**Finding a crystal with the wanted shear modulus among crystals of space group P4/mmm**

Which of these 13 crystals of space group P4/mmm has a shear modulus of 34.8 GPa, within 6.0 GPa? I calculated the shear modulus with r2SCAN in the unnamed code, one candidate at a time. The table below gives the mean nearest-neighbour distance of each candidate, taken from earlier calculations.

| candidate | mean nearest-neighbour distance (Å) |
|---|---|
| Ta2RuW | 2.76 |
| HfVB2 | 2.27 |
| Ba2TiRuO6 | 2.14 |
| Al2CuRh | 2.57 |
| Ge2SnPbSe4 | 2.95 |
| YGaN2 | 2.31 |
| CaSn3Se2S2 | 2.95 |
| ScTiN2 | 2.17 |
| HfTaNb2C4 | 2.26 |
| Zr2TiNbN4 | 2.23 |
| FeNiPd2 | 2.64 |
| Mg5ZnS6 | 2.57 |
| Ru2SiGe | 2.57 |

I chose the next candidate using a trend from earlier results for crystals of space group P4/mmm: where the mean nearest-neighbour distance is larger, the shear modulus is mostly lower.

I began with Al2CuRh and got 78.7 GPa.

That is too high, so next is a crystal with a larger mean nearest-neighbour distance: Ta2RuW, with 2.76 Å. It gives 110.1 GPa.

For Ta2RuW the value went the wrong way despite its mean nearest-neighbour distance. The rule of thumb does not hold every time, and I carried on. To bring the value down I chose Ge2SnPbSe4, with a larger mean nearest-neighbour distance (2.95 Å). It gives 36.5 GPa.

This crystal fits the target within the tolerance, and I stopped the search after three runs.